Among 14 crystals that contain magnesium, which one reaches a minimum direct gap of 9.97 eV within 0.20 eV? HSE06 calculations in VASP 6.6.1 test one candidate at a time. Relaxation of the crystal structures was done first, with r2SCAN. The table lists the known mean atomic mass of every candidate.

\begin{tabular}{lr}
\hline
candidate & mean atomic mass (u) \\
\hline
Mg4PbSe2S3 (I4mm) & 55.85 \\
MgBi2O6 (P4\_2/mnm) & 59.81 \\
Ca3MgO4 (Pmmm) & 26.07 \\
Mg2TeSe (P3m1) & 63.80 \\
Mg3Pb3Se4S2 (P4mm) & 89.54 \\
MgCd3O4 (Pmmm) & 53.19 \\
CaMg2Bi2 (P-3m1) & 101.33 \\
MgCd3O4 (Amm2) & 53.19 \\
MgCdPb2O4 (P4mm) & 76.89 \\
Mg2Pb (antifluorite) & 85.27 \\
KMgF3 (cubic perovskite) & 24.08 \\
Mg3As2 (P4\_2/nmc) & 44.55 \\
MgZn2Se2S (Imm2) & 57.51 \\
Mg2Zn2SeS3 (P3m1) & 44.32 \\
\hline
\end{tabular}

For crystals that contain magnesium, earlier results link a higher mean atomic mass to a smaller minimum direct gap in most cases. The choice of the next candidate follows this trend.

First comes Mg4PbSe2S3. Its minimum direct gap is 1.77 eV. Too low, so the search moves to a lower mean atomic mass. The choice is Ca3MgO4, with 26.07 u, which gives 5.68 eV. The result is too low. A crystal with a lower mean atomic mass follows, KMgF3 at 24.08 u, and gives 9.96 eV. The result lies within the tolerance, so this crystal is the one sought. The search took three runs.